**Li3PO4 (Pmn2_1): finding the right biaxial strain in the (100) plane for a target strain normal to the plane**

Goal for Li3PO4 (Pmn2_1): find the biaxial strain in the (100) plane at which its strain normal to the plane reaches -0.49 %, within 0.10 %. We calculate this with PBE in ABINIT 10.8.3. The available settings are limited to -1.5, -0.75, +0.75 and +1.5 %, and the answer must be sought among these.

Starting point -1.5 %, result 1.20 %. -0.75 % is the next setting to try, since the current value is too high and a crystal that is stretched in a plane usually gets thinner across it. It comes out at 0.58 %. From a straight line through the two latest results, the target should be near +0.54 %. At +0.75 %, the closest option, the result is -0.55 %. That matches -0.49 % within the tolerance. Search finished.